For ZrPbS3 (R3m), the share of S replaced by Se is sought at which the lattice parameter c comes to 10.60 Å within 0.02 Å. The runs use rev-vdW-DF2 in VASP 6.6.1. Calculations are available only at the following settings: 0, 33.3, 66.7, 83.3 and 100 %.

A first run is made at 100 %. It gives 10.73 Å. Because the first setting lay at the limit of the range and the value came out too high, only one side is left to search. The run at 83.3 % gives 10.71 Å. The change was in the right direction but too small. Going on to 33.3 % gives 10.59 Å. With this value inside the tolerance, the search is complete after three runs.